Tuning the density of Co2PdRuSi8 (Pmmm) by pressure

The question here is the pressure at which the density of Co2PdRuSi8 (Pmmm) comes to 5.643 g/cm³, within 0.020 g/cm³. It is answered by calculations with r2SCAN in the unnamed code. Calculations can be done at 0, 4, 8, 12 and 16 GPa and at no other setting.

The first run, at 0 GPa, gives 5.518 g/cm³. It is known that pressure raises the density. With the current value too low, the search continues at 8 GPa, which yields 5.745 g/cm³. A straight line through the two latest results crosses the target near 4.4 GPa. The closest available setting is 4 GPa, and it yields 5.636 g/cm³. This agrees with 5.643 g/cm³ to within the tolerance, and the search is complete.